Finding the share of Al replaced by Ga that gives Al2O3 (R-3c) a chosen band gap

The question here is at which share of Al replaced by Ga the band gap of Al2O3 (R-3c) reaches 4.87 eV, within 0.20 eV. We answer it with r2SCAN calculations in VASP 6.6.1. Keep in mind that runs are possible only at 0, 25, 50, 75 and 100 %, and at no other setting.

A first run at 25 % gives 5.74 eV.

That is too high, and from one run we can't tell which way to go. So we try 50 % as well, which gives 4.74 eV. That falls within the tolerance, so we are done.